The aim is to find, among 12 crystals of space group R3m, a crystal with a band gap of 0.434 eV, accepted within 0.070 eV. Each candidate is calculated separately with PBEsol, using VASP.

Before the search begins, the formation energy of each candidate is taken from earlier calculations and listed in the table that follows.

| candidate | formation energy (eV/atom) |
|---|---|
| Al2Ga2InP5 | -0.410 |
| Zn3Cd5Se7S | -0.585 |
| Mg4TeSe3 | -1.100 |
| BaSr2Zr2Nb2O12 | -3.172 |
| Al5Sb3AsP | -0.208 |
| Zn4Cd3Se3S4 | -0.651 |
| YGa2InN4 | -0.426 |
| GaN | -0.624 |
| Li4MgHg2Ge | -0.347 |
| CuBiTe2 | 0.055 |
| CoAgAsCl | -0.150 |
| HfWCN | -0.819 |

The choice of candidates is guided by earlier results for crystals of space group R3m: there, a higher formation energy mostly comes with a smaller band gap.

The search begins with Al2Ga2InP5, which gives 1.142 eV. Since the value is too high, a candidate with a higher formation energy is chosen next. This is CuBiTe2, whose formation energy is 0.055 eV/atom, and its result is 0.000 eV. From the last two points, a straight line predicts a formation energy of roughly -0.122 eV/atom. The nearest remaining crystal is CoAgAsCl, with -0.150 eV/atom. It yields 0.469 eV. This crystal is the one that was looked for, so the search ends here.